We sought the pressure at which the entropy at 298 K of NaF (rock salt) reaches 22.6 J/(K·mol of atoms), within 0.2 J/(K·mol of atoms), using PBEsol calculations in Quantum ESPRESSO. Only the settings 0, 1.5, 3, 4.5 and 6 GPa can be computed.

At 1.5 GPa, the first calculation gave 24.9 J/(K·mol of atoms). The value was too high, but one run cannot show the direction. We therefore ran a second calculation at 3 GPa and obtained 24.0 J/(K·mol of atoms). A linear estimate from the last two runs places the target near 5.3 GPa. We used the nearest available setting, 6 GPa, and obtained 22.6 J/(K·mol of atoms). This lies within the tolerance of the target value. No further runs are needed.

A complete record of the runs, in the order in which they were made, is given in the table below.

```
pressure (GPa)  entropy at 298 K (J/(K·mol of atoms))
1.5                                              24.9
3                                                24.0
6                                                22.6
```